Which of these 15 crystals that contain phosphorus comes to a maximum zone-centre phonon frequency without LO shift of 454.51 cm⁻¹, within 5.00 cm⁻¹? Each is calculated in turn with GFN1-xTB using tblite. Earlier calculations give the mean nearest-neighbour distance of each candidate:

```
candidate,structure,mean nearest-neighbour distance (Å)
GaIn5P6,P3m1,2.541
In4As3P,Amm2,2.604
AlInP2,P3m1,2.437
Al2GaAs2P,Cm,2.397
Al2GaAsP2,I-4m2,2.397
In5As2P3,C2,2.590
Al5InP6,P3m1,2.413
Al4As2PN,I-4,2.160
In5SbAs2P2,Imm2,2.615
Al7GaP8,Pm,2.404
In4AsP3,Cm,2.586
Al7SbAs2P4,Cm,2.388
In5As2P3,Imm2,2.588
InB5P6,P-62m,1.944
In4SbP3,Cm,2.602
```

Earlier results for crystals that contain phosphorus show that those with a larger mean nearest-neighbour distance mostly have a lower maximum zone-centre phonon frequency without LO shift. This guides the choice among the candidates.

1. Starting with InB5P6, we obtain a maximum zone-centre phonon frequency without LO shift of 963.50 cm⁻¹.
2. Since the value exceeds the target, GaIn5P6 follows, with a larger mean nearest-neighbour distance of 2.541 Å. It yields 364.04 cm⁻¹.
3. The last two results, joined by a straight line, reach the target at a mean nearest-neighbour distance of about 2.451 Å. Next comes AlInP2, the closest left at 2.437 Å, which gives 371.81 cm⁻¹.
4. The last value is too low. A smaller mean nearest-neighbour distance points to Al7SbAs2P4, at 2.388 Å, which gives 434.54 cm⁻¹.
5. The result is below the target. We turn to Al4As2PN, whose mean nearest-neighbour distance is smaller at 2.160 Å, and obtain 457.90 cm⁻¹.

This crystal is therefore the one sought, and the search ends after five runs.